**Tuning the maximum zone-centre phonon frequency without LO shift of TiO2 (I4_1/amd) through the biaxial strain in the (001) plane**

This search looks for the biaxial strain in the (001) plane that gives TiO2 (I4_1/amd) a maximum zone-centre phonon frequency without LO shift of 625.64 cm⁻¹, within 3.00 cm⁻¹. Each run is a calculation with PET-OMat-S in UPET 0.3.1. Runs were possible at a fixed set of values, namely -1, 0, +1 and +2 %.

At 0 %, the first calculation yields 605.48 cm⁻¹.

That is too low. A single run does not show which way to go, so a second run follows at −1 %. It gives 626.69 cm⁻¹.

That counts as a match for 625.64 cm⁻¹. The search stops after two runs.